**Finding the pressure that gives CoAg (R-3m) its target density**

This memo tracks a search: for CoAg (R-3m), what pressure brings the density to 10.26 g/cm³ within 0.04 g/cm³? Each run uses PBE in VASP. Keep in mind that the calculations can only be done at 0, 3, 6, 9 and 12 GPa.

We start at 0 GPa and get 9.51 g/cm³. So far the result is too low. We know that pressure raises the density, so that points to 3 GPa as the next setting. It gives 9.72 g/cm³.

A straight line through the last two runs reaches the target at about 10.7 GPa. The nearest available setting is 12 GPa, which gives 10.28 g/cm³. Close enough to the target of 10.26 g/cm³, so we are done after three runs.